The question is at which biaxial strain in the (001) plane the volume per atom of Al5SbAs3P (Imm2) reaches 24.1 Å³, within 0.1 Å³. Calculations with PBE in VASP answer it. Runs are available only at the following settings: -1.2, 0, +1.2 and +2.4 %.

Starting at +1.2 % gives a value of 24.5 Å³.

It is known that stretching a crystal usually gives it more volume. The value reached so far is too high. The next run therefore uses 0 %. Its result is 24.2 Å³. The result matches the target of 24.1 Å³ within the tolerance. The search stops after two runs.